Calculations with PBEsol in Quantum ESPRESSO were performed for one candidate at a time, to identify which of 11 crystals that contain oxygen has an electronic permittivity of 3.22 within 0.06. The candidates and their band gaps, as obtained in earlier calculations, are as follows.

```json
[
  {"candidate": "YH3O3", "structure": "P6_3", "band gap (eV)": 4.0},
  {"candidate": "Y2O3", "structure": "R-3c", "band gap (eV)": 4.4},
  {"candidate": "LaCuSeO", "structure": "P4/nmm", "band gap (eV)": 1.4},
  {"candidate": "Li3ClO", "structure": "Pm-3m", "band gap (eV)": 4.8},
  {"candidate": "SiO2", "structure": "fluorite", "band gap (eV)": 1.9},
  {"candidate": "BaSrO2", "structure": "P4/mmm", "band gap (eV)": 2.1},
  {"candidate": "SiO2", "structure": "P2_12_12_1", "band gap (eV)": 5.6},
  {"candidate": "GaHO2", "structure": "Pnma", "band gap (eV)": 3.6},
  {"candidate": "Sr2PbO4", "structure": "Pbam", "band gap (eV)": 1.5},
  {"candidate": "Mg2ZnO3", "structure": "P-3m1", "band gap (eV)": 3.1},
  {"candidate": "Ba2ZrHfO6", "structure": "Fm-3m", "band gap (eV)": 3.4}
]
```

Among crystals that contain oxygen, a larger band gap has mostly gone with a lower electronic permittivity in earlier results, and the selection was made accordingly.

1. The search starts with YH3O3, which gives 3.48.
2. To lower the result, a candidate with a larger band gap was selected: Y2O3, with 4.4 eV. It gives 4.21.
3. Against the rule of thumb, Y2O3 lies further from the target. Other factors than the band gap evidently matter. The search continues. Since the value exceeds the target, SiO2 (P2_12_12_1) was taken next because of its larger band gap of 5.6 eV. The result is 2.26.
4. The linear estimate from the last two results is a band gap of about 5.0 eV. The closest remaining candidate is Li3ClO, with 4.8 eV, and it yields 3.23.

This crystal meets the criterion, and the search stops here.